Calculations with PET-MAD-S 1.6, performed in UPET 0.3.1, were used to establish at which share of As replaced by N the bulk modulus of GaAs (zinc blende) came to 84.80 GPa within a tolerance of 6.00 GPa. Runs were possible only at the following settings: 0, 25, 50, 75 and 100 %.

The initial setting was 50 %, for which 107.39 GPa was obtained. The result exceeded the target. With only one run, the direction of change was not yet known, so a further run was made at 100 %, which gave 189.44 GPa. A linear estimate from the last two runs placed the target near 36 %. The run was made at the closest available setting, 25 %, and gave 81.86 GPa. This met the target of 84.80 GPa within the tolerance, and no further runs were made.

The runs described above are listed below in the order in which they were made.

| share replaced (%) | bulk modulus (GPa) |
|---|---|
| 50 | 107.39 |
| 100 | 189.44 |
| 25 | 81.86 |